# Setting the strain normal to the plane of Zr2TaMoC4 (C2/m) by biaxial strain in the (100) plane

We need the biaxial strain in the (100) plane that brings the strain normal to the plane of Zr2TaMoC4 (C2/m) to 0.95 %, within 0.20 %. Runs are made with r2SCAN in VASP 6.6.1. Runs are possible at -3, -1.5, +1.5 and +3 % only.

We begin at -3 % and get 1.91 %. The last result was too high. The next step follows because a crystal that is stretched in a plane usually gets thinner across it. It is -1.5 %, which gives 0.94 %. The result is close enough to 0.95 %. The search ends here, after two runs.